This section seeks, among 14 crystals of three elements, a crystal whose longitudinal speed of sound equals 5.47 km/s to within 0.10 km/s, with each candidate calculated in turn using MACE-MPA-0 as implemented in MACE 0.3.16. The table below lists the candidates together with their mean atomic mass, which is already known.

<table>
<tr><th>candidate</th><th>structure</th><th>mean atomic mass (u)</th></tr>
<tr><td>FeCo2Pd2</td><td>I4/mmm</td><td>77</td></tr>
<tr><td>NbAl5Ni4</td><td>P4/mmm</td><td>46</td></tr>
<tr><td>TiNbN2</td><td>P4/mmm</td><td>42</td></tr>
<tr><td>HfCo3P2</td><td>P6/mmm</td><td>70</td></tr>
<tr><td>HfCr2N3</td><td>I4/mmm</td><td>54</td></tr>
<tr><td>MgCdO2</td><td>Cm</td><td>42</td></tr>
<tr><td>Hf4SnO10</td><td>C2/m</td><td>66</td></tr>
<tr><td>CrPtSb2</td><td>P-3m1</td><td>123</td></tr>
<tr><td>FeCoB2</td><td>Imma</td><td>34</td></tr>
<tr><td>HfTa2N3</td><td>P-3m1</td><td>97</td></tr>
<tr><td>Ti5V3Cr16</td><td>P-43m</td><td>51</td></tr>
<tr><td>Ni3Cu3Sn2</td><td>Pmm2</td><td>76</td></tr>
<tr><td>GeCO4</td><td>Cc</td><td>25</td></tr>
<tr><td>LaCeO3</td><td>P3m1</td><td>65</td></tr>
</table>

Previous results for crystals of three elements suggest an opposing trend: where the mean atomic mass is higher, the longitudinal speed of sound is mostly lower, and the search draws on this.

The first crystal calculated is FeCo2Pd2, which gives 4.80 km/s. Since this is too low, a crystal with a lower mean atomic mass is taken next: LaCeO3, with a mean atomic mass of 65 u, which gives 4.53 km/s. This result for LaCeO3 departs from the expected trend and moves away from the target, a sign that other factors besides the mean atomic mass play a part. The search is therefore continued. With the value too low, the next choice is NbAl5Ni4, which has a lower mean atomic mass of 46 u and gives 6.80 km/s. A straight line through the last two results puts the target at a mean atomic mass of about 57 u. Among the remaining candidates, HfCr2N3 comes nearest, with 54 u, and it gives 5.42 km/s. The search concludes with HfCr2N3, which reaches 5.42 km/s and so meets the target of 5.47 km/s after four runs.